For AlN (wurtzite), the biaxial strain in the (10-10) plane yielding a density of 3.352 g/cm³ to within 0.005 g/cm³ is sought. MEAM calculations with LAMMPS are used for this purpose. Only the settings -3.6, -2.4, -1.2 and 0 % were accessible to the calculations.

At 0 %, a value of 3.260 g/cm³ is obtained. The value obtained so far was too low. Since stretching a crystal usually lowers its density, the search was moved to -2.4 %, where 3.320 g/cm³ was obtained.

From a straight line through the two most recent results, the target is expected at about -3.7 %. At -3.6 %, the nearest available setting, 3.353 g/cm³ is obtained. The target of 3.352 g/cm³ is thus met within the tolerance, and no further runs were required.